At what biaxial strain in the (100) plane does HfSiCO6 (P1) reach a band gap of 5.173 eV, to within 0.009 eV? Calculations with SCAN in VASP 6.6.1 answer this. Before these calculations, all structures had been relaxed using PBEsol. Only the settings 0, +1, +2 and +3 % are available for runs.

We start at 0 %, which gives 5.265 eV. The first setting tried sits at the edge of the range, and the result was too high. Only settings on one side are left to try. +2 % comes next and yields 5.144 eV.

Between 0 % and +2 % the result crosses the target, so we run at +1 %, which sits between the two. This yields 5.191 eV. No setting meets the tolerance. The target of 5.173 eV lies between the results for +1 % and +2 %, which are neighbours among the available settings, but neither is close enough. The nearer of the two is +1 %, at 5.191 eV. A straight line between the two results reaches the target at about +1.4 %.